### Screening crystals of space group R-3m by band gap

Which of these 12 crystals of space group R-3m has a band gap of 4.712 eV, within 0.200 eV? I calculate the band gap one candidate at a time, with vdW-DF-cx in Quantum ESPRESSO. The structures were relaxed beforehand with PBE. The mean atomic mass of each candidate is already known:

| candidate | mean atomic mass (u) |
|---|---|
| Sn2TeSe | 111.0 |
| NaLiSb2F12 | 31.3 |
| Al3Cu | 36.1 |
| ZrTaC2 | 74.0 |
| Sc2In3N5 | 50.4 |
| NaLiBi2F12 | 42.2 |
| NaScF4 | 24.0 |
| CsNaF2 | 48.5 |
| Pb2TeSe | 155.2 |
| ZrTaGe2 | 104.4 |
| NaLiP2F12 | 20.0 |
| CuMo3 | 87.8 |

I rely on a trend seen in earlier results for crystals of space group R-3m: a higher mean atomic mass usually means a smaller band gap.

I begin with Sn2TeSe and get a band gap of 0.000 eV. Too low a result was obtained, and the next candidate, NaLiBi2F12, was picked for its lower mean atomic mass of 42.2 u. Its result is 2.502 eV. That is below the target. Next is NaLiP2F12, with a lower mean atomic mass of 20.0 u. Result: 7.283 eV. A straight line through the last two results puts the target at a mean atomic mass of about 31.9 u. Of those left, NaLiSb2F12 comes nearest, at 31.3 u. It gives 4.819 eV. This is the crystal I was looking for.